For BiVO4 (I4_1/amd), which pressure brings the birefringence to 0.3791, within 0.0010? Each trial is a PBEsol calculation in VASP. The available settings are 0, 3, 6, 9 and 12 GPa. There are no runs at any other setting.

We start at 3 GPa. That gives 0.3673. Too low, and one run alone gives no direction. At 9 GPa the result is 0.3796. That is close enough to 0.3791, within the tolerance, so the search ends after two runs. For exactly 0.3791, interpolation between runs gives about 8.76 GPa.